# Biaxial strain in the (11-20) plane needed to reach a target maximum zone-centre phonon frequency without LO shift in Li3P (P6_3/mmc)

We look for the biaxial strain in the (11-20) plane at which the maximum zone-centre phonon frequency without LO shift of Li3P (P6_3/mmc) equals 475 cm⁻¹, allowing a tolerance of 1 cm⁻¹. The answer comes from calculations with PBEsol in VASP 6.6.1. The data set covers the settings -0.5, 0, +0.5 and +1 % and no others.

The search starts at 0 %, and the value there is 489 cm⁻¹.
The value is above the target. One run alone does not show the direction, so we try +0.5 % next and obtain 482 cm⁻¹.
A straight line through the last two runs reaches the target at about +1.00 %. The nearest available setting is +1 %, which gives 475 cm⁻¹.
This is within the tolerance, so the search ends here.

The following table gathers the runs from the text above, kept in the order in which they were done.

| strain (%) | max. phonon at Γ, no LO shift (cm⁻¹) |
|---|---|
| 0 | 489 |
| 0.5 | 482 |
| 1 | 475 |